Our target is a volume per atom of 24.31 Å³ for Si4GeSn (I-4m2), with a tolerance of 0.04 Å³. The quantity to vary is the biaxial strain in the (001) plane. Calculations are done with GFN1-xTB in tblite. Only the settings 0, +1.5, +3 and +4.5 % are available for the calculations.

Step 1: run at +1.5 %. The value is 24.07 Å³.

Physics helps here: stretching a crystal usually gives it more volume. The current value is too low. So we move to +3 %. Its result is 24.34 Å³. The value matches the target within the tolerance. The search is complete after two runs.